This brief records a search for the biaxial strain in the (001) plane that brings the minimum direct gap of Ga2O3 (C2/m) to 4.689 eV, to within 0.030 eV, using B3PW91 as implemented in VASP. The geometries were not optimised in these runs but taken from relaxations performed with r2SCAN. Results can be obtained at -2, -1, 0, +1 and +2 %. Intermediate or additional settings are not available.

A first calculation is made at 0 %, with the result 4.431 eV. A second run is needed to find the direction, the first value being too low. It is made at −2 % and gives 4.676 eV. The target is thereby reached within the tolerance, which ends the search after a total of two runs.